Among 10 crystals that contain cadmium, the one with a mean nearest-neighbour distance of 1.510 Å, within 0.020 Å, is sought. The mean nearest-neighbour distance is calculated with PBE in VASP for one candidate at a time. The following table gives the known mean atomic mass of every candidate.

```
candidate    structure  mean atomic mass (u)
Mg2Cd2TeSe3         Cm                 79.74
BaAlCdSi2         P3m1                 66.58
Mg2CdPb           Pmm2                 92.05
CaCdC2O6           R-3                 27.25
Li2Cd4AgAu         R3m                 96.05
Cd2PbSe3         P-3m1                111.49
Zn2CdTe3        C222_1                104.33
Cs2CdPbCl6      P4/mmm                 79.81
MgZnCd2S4          I-4                 55.34
MgZnCd2Te4        Aem2                103.11
```

In earlier results for crystals that contain cadmium, the mean nearest-neighbour distance is mostly larger when the mean atomic mass is higher. The selection of candidates is based on this. A first calculation is made for MgZnCd2Te4, yielding 2.761 Å. This result is above the target, so a crystal with a lower mean atomic mass is taken next: CaCdC2O6, whose mean atomic mass is 27.25 u. It gives 1.512 Å. The target is thereby met within the tolerance, and this crystal is taken as the one looked for.